Finding the biaxial strain in the (010) plane that sets the effective hole mass of Si5GeN8 (Pm)

At which biaxial strain in the (010) plane does the effective hole mass of Si5GeN8 (Pm) reach 1.000 mₑ, within 0.004 mₑ? Calculations with r2SCAN in VASP answer this. Only the values -3, -2, -1 and 0 % can be sampled in the calculations.

The starting point is 0 %. It gives 1.073 mₑ. Run one used the outermost setting, and the value came out too high. The remaining settings are all on one side. The search moved to -2 %. This run gave 1.003 mₑ. This result lies close enough to the target of 1.000 mₑ. The search stops after two runs.